For Nb3B2 (P4/mbm), the question is which share of B replaced by C gives a formation energy of −0.515 eV/atom within 0.020 eV/atom. Each run is a PET-OMAD-S calculation in UPET 0.3.1. Calculations are available only at 0, 25, 50, 75 and 100 %.

At 75 %, the starting point, the result is −0.392 eV/atom.

This is too high, and one run does not show which way to go, so a second run is made at 100 %. It gives −0.303 eV/atom.

A linear estimate through the last two points gives about 40 %, so the next run is at 50 %. It yields −0.519 eV/atom.

This is within the tolerance of the target, and the search ends after three runs.

Below is a list of all runs, in the order in which they were made.

```
share replaced (%)  formation energy (eV/atom)
75                                      −0.392
100                                     −0.303
50                                      −0.519
```